Using SevenNet-0 in SevenNet 0.13.0, we calculate the volume per atom of 13 crystals of space group P3m1 that contain sulfur one by one until one reaches 24.7 Å³, within 0.4 Å³. Each candidate's mean atomic mass is known from the start and appears in the following table.

```
candidate,mean atomic mass (u)
Zn4As2S,63.35
Pb2SeS,131.36
CsLiSO,46.98
ZnCd2SeS2,72.22
Zn2BeSe2S,54.96
Zn7HgTe2S6,69.11
ZnS,48.72
Be7HgTe2S6,44.45
Cd2Hg2SeS3,100.14
NaNiCuS2,41.87
Zn4TeSe2S,72.39
NaLiSO,19.50
KLiSO,23.52
```

For crystals of space group P3m1 that contain sulfur, previous results suggest a simple guide: where the mean atomic mass is higher, the volume per atom is mostly larger as well. The candidates are picked with this in mind.

First calculated is NaLiSO, and the result is 16.5 Å³. The result falls short, and the next choice is Zn4TeSe2S, whose mean atomic mass of 72.39 u is higher. It yields 24.2 Å³. That is too low, so the next candidate has a higher mean atomic mass: Cd2Hg2SeS3, with 100.14 u. It gives 27.6 Å³. No crystal was found. Taken together, the computed values and the search rule indicate that the wanted mean atomic mass lies between 72.39 u and 100.14 u. None of the candidates not yet computed falls there. Of the crystals computed, Zn4TeSe2S came closest, with 24.2 Å³.